Among 9 crystals that contain calcium, a crystal with a band gap of 2.73 eV within 0.10 eV is sought. The band gap is obtained for one candidate after another from GAM calculations in VASP. The table below lists the formation energy of each candidate, as known from earlier calculations.

| candidate | structure | formation energy (eV/atom) |
|---|---|---|
| SrCa2Te3 | P-3m1 | -1.2777 |
| BaCaSnO4 | Cmc2_1 | -2.0667 |
| CaHF | P4/nmm | -2.1154 |
| SrCa2Se3 | P-3m1 | -1.6366 |
| Ca2Mg4TeS5 | C2/m | -1.0789 |
| CaSnO3 | I4/mcm | -1.9480 |
| SrCa2PN | P4/mmm | -0.4317 |
| SrCa2SbN | P4/mmm | -0.5566 |
| SrCa2S3 | P-3m1 | -1.8197 |

Among crystals that contain calcium, a higher formation energy has in earlier results mostly gone with a smaller band gap. The choice of candidates is guided accordingly.

The initial candidate is BaCaSnO4, which gives 2.41 eV.

To raise the result, the next crystal has a lower formation energy: CaHF, at -2.1154 eV/atom. Its calculation gives 2.78 eV.

This is the crystal in question, and no further candidates are examined.